## Candidate search for a specified minimum direct gap among crystals that contain silicon

This search looked for a crystal among 14 crystals that contain silicon whose minimum direct gap was 2.757 eV to within 0.200 eV. Each candidate was calculated separately with MS2 in VASP 6.6.1. The geometries had been relaxed with a different method, r2SCAN, prior to these calculations. Each candidate is listed below with its mean atomic mass, which was known before the search.

```
candidate  structure  mean atomic mass (u)
TiSiN2O         P2_1                 23.99
HfSi4C5          I-4                 35.09
Y2Si2O7         C2/m                 31.45
ZrSiGe2O6       Amm2                 36.06
SiGe           P-3m1                 50.36
Si7Sn            R3m                 39.41
Sr2Si           Pnma                 67.78
Si7Ge           Amm2                 33.65
Zn2SiGeN4         Pc                 35.94
Mg4SiGeO8       P3m1                 23.28
SiPb2Se4      P2_1/c                108.34
Zr3Si3N8        P31c                 33.57
Ti2SiGeO8        I-4                 27.04
NiSi3P4        I-42m                 33.36
```

Earlier results for crystals that contain silicon showed that those with a higher mean atomic mass mostly had a smaller minimum direct gap. This guided the choice of candidates.

For the first candidate, SiGe, the calculated minimum direct gap was 0.597 eV.

To bring the value up toward the target, TiSiN2O was taken next for its lower mean atomic mass of 23.99 u. The result was 2.809 eV.

With a result within the tolerance around the target of 2.757 eV, this crystal was taken as the match after two runs.